For RuW7 (Im-3m), the goal is a transverse strain of -0.63 % within 0.06 %, and the strain along [111] under uniaxial stress that gives it is sought through CHGNet 0.3.0 calculations in the chgnet package. Only the settings -1.6, -0.8, +0.8 and +1.6 % were available for the runs.

At +0.8 %, the first run yields -0.30 %. So far the result is too high, and because a crystal that is stretched in one direction usually shrinks across it, the search moves to +1.6 %. There the calculation gives -0.59 %. This is within the tolerance, and the search ends after two runs.